# Adjusting strain along [100] under uniaxial stress to reach a chosen density in HfTi3 (Imm2)

Aim of this series: the strain along [100] under uniaxial stress giving HfTi3 (Imm2) a density of 7.164 g/cm³ within 0.006 g/cm³, found from runs with PET-MAD-S 1.6 in UPET 0.3.1. Only the settings -2.4, -1.2, 0, +1.2 and +2.4 % were available for runs.

Run 1 was made at +1.2 % and gave 7.066 g/cm³. So far the result was too low. It is known that stretching a crystal usually lowers its density. On that basis 0 % was chosen next. It gave 7.103 g/cm³. A straight line through the last two runs reached the target at about -2.0 %. The nearest available setting was -2.4 %, which gave 7.164 g/cm³. This result was close enough to the target of 7.164 g/cm³, within the tolerance, and the search was finished.

The full list of runs, in order of execution, is given below.

```json
[
  {"strain (%)": 1.2, "density (g/cm³)": 7.066},
  {"strain (%)": 0, "density (g/cm³)": 7.103},
  {"strain (%)": -2.4, "density (g/cm³)": 7.164}
]
```